### Biaxial strain in the (11-20) plane required for a target mean nearest-neighbour distance in CdZnS2 (P3m1)

To find at which biaxial strain in the (11-20) plane the mean nearest-neighbour distance of CdZnS2 (P3m1) comes to 2.373 Å, within 0.002 Å, we ran calculations with Stillinger-Weber in LAMMPS. The available settings are limited to -3, -2, -1 and 0 %, and no runs are possible between or beyond them.

At 0 %, the first calculation gives 2.385 Å. So far the result is too high. It is known that stretching a crystal usually moves its atoms apart, and this points to -2 % as the next setting. That run gives 2.362 Å. A straight line through the last two runs reaches the target at about -1.0 %. The nearest available setting is -1 %, which gives 2.373 Å. The value falls within the tolerance of the target, which completes the search in three runs.